I want to find, among 9 crystals that contain silicon, one with a minimum direct gap of 3.4 eV, within 0.2 eV. I compute the candidates one after another with HSE06@PBE in GPAW 26.7.0. Before these calculations, I had relaxed the crystal structures with PBEsol.

I use the known mean atomic mass of each candidate, given in this table:

```
candidate   structure  mean atomic mass (u)
ZrSiGe2O6        Pmm2                  36.1
ZnCdSi2O6        C2/c                  33.0
LaTaSiGeO8      I-4m2                  45.7
Al2SiO5          Pnma                  20.3
Na2Zn2SiSe       P4mm                  47.3
Si5Ge3          P-4m2                  44.8
SnSiO4           Cmmm                  35.1
Si3GeC4            Cm                  25.6
Zr2SiGe3N8         Cm                  38.6
```

Guide for the search: among crystals that contain silicon, earlier results show that a higher mean atomic mass mostly comes with a smaller minimum direct gap.

For the first candidate, SnSiO4, the result is 4.0 eV. The last value is too high. I continue with Zr2SiGe3N8, whose mean atomic mass of 38.6 u is higher, and get 2.1 eV. I estimate with a straight line through the last two results that the target lies at a mean atomic mass of about 36.2 u. The nearest remaining candidate, ZrSiGe2O6 (36.1 u), gives 3.4 eV. This crystal is the one I was looking for, so the search ends here.